Which of 13 crystals that contain calcium has a formation energy of −2.0418 eV/atom, within 0.0900 eV/atom? The formation energy was calculated for one candidate at a time with LDA in CP2K. Values of the mean nearest-neighbour distance from earlier calculations are available for all candidates and are shown in the table.

```
candidate   structure  mean nearest-neighbour distance (Å)
Ca3Al           Fm-3m                               3.3718
CaZnO2           Cmmm                               2.0200
Ca6GeSnO2      P4/mmm                               2.5349
CaAlAsO        P6_3mc                               2.0575
CaGaAsO        P6_3mc                               2.1138
CaInAsO        P6_3mc                               2.2745
CaGa6           Pm-3m                               2.5721
Ca6SnBiN2       Fm-3m                               2.5988
CaSi2        I4_1/amd                               2.5249
Ca2AlSb          Amm2                               2.9475
Ca5SeS4          C2/m                               2.7958
CaMgAlAgS4        I-4                               2.3571
CaHgSO         P6_3mc                               2.2793
```

The selection is guided by earlier results for crystals that contain calcium: in these, a larger mean nearest-neighbour distance mostly goes with a higher formation energy.

A first calculation on CaZnO2 yields −2.2978 eV/atom. The next candidate is CaGaAsO, selected for its larger mean nearest-neighbour distance of 2.1138 Å, since the previous value was too low. Its result is −1.7422 eV/atom. Linear estimate from the last two results: a mean nearest-neighbour distance of about 2.0632 Å. The closest remaining candidate is CaAlAsO, at 2.0575 Å. It gives −2.0160 eV/atom. This crystal meets the target within the tolerance and is the one sought.